This section determines, by PBE calculations in VASP, the strain along [010] under uniaxial stress that brings the volume per atom of FeCoNiPd (Pmmm) to 12.450 Å³ within 0.008 Å³. Only the settings -3, -1.5, 0, +1.5 and +3 % can be computed.

A first calculation at −3 % returns 12.289 Å³. Present result: too low. Relevant relation: stretching a crystal usually gives it more volume. Next setting: −1.5 %. Result at −1.5 %: 12.319 Å³. Right direction, insufficient step. Next run at 0 %: 12.356 Å³. From the last two runs a linear estimate gives about +3.8 %, so the next run is at +3 %, the nearest setting to it. It returns 12.447 Å³. The result lies within the tolerance, so the search ends here.